**Searching crystals of space group R3m that contain tellurium for a given band gap**

Problem: find a crystal among 9 crystals of space group R3m that contain tellurium with a band gap of 1.380 eV, within 0.030 eV. Method: calculate the band gap with AM05 in Quantum ESPRESSO 7.5, candidate by candidate. The structures used here come from an earlier relaxation with PBEsol.

We already know the mean atomic mass of each candidate. The values are these:

\begin{tabular}{lr}
\hline
candidate & mean atomic mass (u) \\
\hline
BeCd4Te5 & 110 \\
CuBiTe2 & 132 \\
MgZnTe2 & 86 \\
Zn5Te4Se & 92 \\
ZnCd4Te5 & 115 \\
Cd4HgTe5 & 129 \\
Cd5Te4Se & 115 \\
MgCd4Te5 & 111 \\
SnPb4Te4Se & 154 \\
\hline
\end{tabular}

For crystals of space group R3m that contain tellurium, earlier results show that mean atomic mass and band gap mostly move in opposite directions: a higher mean atomic mass usually means a smaller band gap. The choice follows from this. We begin with CuBiTe2. Its band gap comes out as 0.000 eV. Since the value is too low, we choose MgZnTe2, whose mean atomic mass is lower, at 86 u. Its result is 1.378 eV. MgZnTe2 meets the target with 1.378 eV, after two runs.